## Screening crystals that contain tellurium by volume per atom

We have 11 crystals that contain tellurium. We want one with a volume per atom of 10.9 Å³, give or take 0.5 Å³. Each candidate is calculated in turn with PBEsol in CP2K 2026.2.

We already know the mean atomic mass of every candidate. It is listed below:

```
candidate   structure  mean atomic mass (u)
NbTe        NiAs type                   110
Li2GeTeO6          R3                    31
PtTeSe           P3m1                   134
AlGaAg2Te4        I-4                   103
Au2SnPbTe4        I-4                   154
Sn3PbTe4        Pm-3m                   134
Pd4Te3SeS4         P1                    85
Pb2TeSe          R-3m                   155
ZnTe           P6_3mc                    96
NbTe4          P4/mcc                   121
Al2TeS           R-3m                    53
```

Earlier results on crystals that contain tellurium help here. Where the mean atomic mass is higher, the volume per atom is mostly larger. The next candidate is chosen on this basis. We start with ZnTe. The result is 28.5 Å³. The last result is too high. So the next candidate has a lower mean atomic mass: Li2GeTeO6, at 31 u. It gives 10.8 Å³. This is the crystal we were looking for. Its result matches the target, 10.9 Å³.